The aim is to find the share of S replaced by Br that gives Zn2GaCuS4 (I-42m) a lattice parameter c of 10.6439 Å, within 0.0300 Å. This is worked out with a series of calculations using r2SCAN in VASP 6.6.1. Runs are possible at 0, 6.25, 12.5 and 25 %, and at no other settings.

To begin with, a run at 25 % gives 11.2369 Å. The opening run sat at one end of the range of settings, and its value was too high. With only one direction left to explore, we move to 12.5 %, which produces 10.9497 Å.

This is closer, but not there yet. The next run goes further, to 0 %, and gives 10.6341 Å. That is within the tolerance, so the search ends here after three runs.

The following table gathers the runs from start to finish, in the order they were made.

\begin{tabular}{lr}
\hline
share replaced (\%) & c (Å) \\
\hline
25 & 11.2369 \\
12.5 & 10.9497 \\
0 & 10.6341 \\
\hline
\end{tabular}